For Ge3C (C2/m), we search for the share of Ge replaced by Sb that gives a density of states near the Fermi level of 0.106 states/eV per atom within 0.004 states/eV per atom, calculating each setting with PBEsol in SIESTA. We did not relax the structures again, since they had already been relaxed with r2SCAN. Keep in mind that calculations are available only at 0, 3.33, 8.33 and 16.67 %, so the answer has to be one of these settings.

Starting at 8.33 %, we find 0.146 states/eV per atom. Since the result lies above the target and a single run shows no trend, we add a run at 16.67 %. It gives 0.158 states/eV per atom. Moving away from the target tells us to reverse. A run at 3.33 % yields 0.106 states/eV per atom. This is within the tolerance, so the search stops here.

For reference, here are all the runs in the order they were carried out.

| share replaced (%) | DOS within 0.4 eV of the Fermi level (states/eV per atom) |
|---|---|
| 8.33 | 0.146 |
| 16.67 | 0.158 |
| 3.33 | 0.106 |